**Locating the biaxial strain in the (001) plane at which Ba2TiSnO6 (P4/mmm) attains a target density**

At what biaxial strain in the (001) plane does Ba2TiSnO6 (P4/mmm) attain a density of 6.42 g/cm³, to within 0.01 g/cm³? Calculations with r2SCAN in VASP 6.6.1 are used to answer this. Calculations are available only at the following settings: 0, +0.8, +1.6 and +2.4 %.

The first run, at 0 %, gives 6.63 g/cm³. The result up to this point is too high. Given that stretching a crystal usually lowers its density, the setting +0.8 % is examined next. It gives 6.56 g/cm³. A linear estimate from the last two runs places the target near +2.40 %. The closest setting available is +2.4 %, which yields 6.42 g/cm³. With this result inside the tolerance, the search is complete after three runs.

The table that follows lists each of the runs described above, ordered as they were performed.

| strain (%) | density (g/cm³) |
|---|---|
| 0 | 6.63 |
| 0.8 | 6.56 |
| 2.4 | 6.42 |